We search 15 crystals that contain zinc for one with a formation energy of −1.13 eV/atom (to within 0.08 eV/atom), calculating candidates one by one with r2SCAN in VASP 6.6.1. For each candidate, the mean nearest-neighbour distance is already known from earlier calculations:

| candidate | structure | mean nearest-neighbour distance (Å) |
|---|---|---|
| MgZnO2 | I-42d | 1.9674 |
| ZnCdSn2Sb4 | I-4 | 2.7233 |
| ZnSiAs2 | Ama2 | 2.3600 |
| Zn2Cd2Te2SeS | Pmm2 | 2.5312 |
| ZnHgSe2 | Cm | 2.5137 |
| ZnSnO2 | Pmmn | 2.1358 |
| Zn2BeHg3S6 | Cm | 2.3152 |
| La2Zn6Sn3 | P-62m | 2.7562 |
| Zn2Cd9HgS12 | Cm | 2.4663 |
| Mg3Zn2Hg3S8 | C2/m | 2.4023 |
| ZnCu2PbTe4 | Aem2 | 2.6245 |
| ZnSnSe2 | P4/mmm | 2.8371 |
| NaZnSb | P4/nmm | 2.9195 |
| Mg2ZnCdO4 | P4/mmm | 2.2014 |
| V3Zn | Cu3Au type | 2.6680 |

In earlier results for crystals that contain zinc, candidates with a larger mean nearest-neighbour distance were mostly those with a higher formation energy. This informs which one we try next.

Our first calculation, for Mg3Zn2Hg3S8, yields −0.83 eV/atom. The value is above the target. The next candidate should have a smaller mean nearest-neighbour distance. Zn2BeHg3S6 has 2.3152 Å, and it gives −0.54 eV/atom. The result for Zn2BeHg3S6 moved away from the target, against the rule of thumb, so the mean nearest-neighbour distance is not all that counts. We continue the search. To bring the value down, the search moves to a smaller mean nearest-neighbour distance and takes ZnSnO2 (2.1358 Å), which gives −1.18 eV/atom. That matches the target of −1.13 eV/atom, so this is the crystal sought.